## The thickness of a film with (100) faces at which ZnGeN2 (Pna2_1) reaches a given surface energy

The runs below search for the thickness of a film with (100) faces that gives ZnGeN2 (Pna2_1) a surface energy of 1.539 J/m², allowing 0.002 J/m² either way. They were done with PBE in CP2K. The settings covered by the runs are 5.5, 8.3, 11 and 13.8 Å. No other settings can be checked with this data.

The first run, at 13.8 Å, gives 1.544 J/m².

The first run used a setting at one end of the available range, and its value came out too high. Only settings on one side of it remain, so the next run uses 11 Å. It gives 1.538 J/m². This is within the tolerance, and the search ends after two runs.